Tersoff calculations in LAMMPS are used to find at which pressure the density of SiGe7 (Cm) equals 5.12 g/cm³, within 0.01 g/cm³. The accessible settings are limited to 0, 1, 2 and 4 GPa, and no intermediate values can be run.

A first run at 0 GPa yields 5.00 g/cm³.

Because pressure raises the density, a value that is too low indicates which side to search next. The choice is 2 GPa, giving 5.12 g/cm³. Here the result falls within the tolerance, which concludes the search.